This memo describes a search for the thickness of a film with (10-10) faces at which Ti (P6/mmm) has a density of states near the Fermi level of 1.171 states/eV per atom, with a tolerance of 0.030 states/eV per atom. The calculations use PBEsol in VASP 6.6.1. The calculations were performed on structures that had been relaxed beforehand with PBE. Only the following settings can be evaluated: 6.6, 10.6, 14.5 and 18.5 Å.

An initial run is made at 6.6 Å and gives 1.828 states/eV per atom. The opening run was placed at the end of the range and returned a value above the target. This leaves candidate settings on one side only. The run at 14.5 Å follows and yields 1.229 states/eV per atom. The previous step moved toward the target without reaching it. A run further on, at 18.5 Å, yields 1.161 states/eV per atom. The result is close enough to the target, and the search stops after three runs.

The table below lists each run described above, in the order performed.

| thickness (Å) | DOS within 0.2 eV of the Fermi level (states/eV per atom) |
|---|---|
| 6.6 | 1.828 |
| 14.5 | 1.229 |
| 18.5 | 1.161 |